# Finding the biaxial strain in the (001) plane that gives TiW (Cmmm) the in-plane stress we want

Which biaxial strain in the (001) plane gives TiW (Cmmm) an in-plane stress of 4.197 GPa, to within 0.500 GPa? We find out by calculating with PET-OMat-S in UPET. The settings we can actually compute are -2, -1, +1 and +2 %, and that is the full list.

Our first try is at −2 %, and it comes out at −5.102 GPa. Right now we are too low. Here the physics helps: more stretching needs more tensile stress. That points us to +1 %, which gives 2.077 GPa.

If we draw a straight line through the last two points, it reaches the target near +1.9 %. We run the closest available setting, +2 %, and get 4.280 GPa. With 4.280 GPa at +2 %, we meet the target of 4.197 GPa and stop.

Below, the runs appear in the order we made them, each one as described above.

```
strain (%)  in-plane stress (GPa)
−2                         −5.102
1                           2.077
2                           4.280
```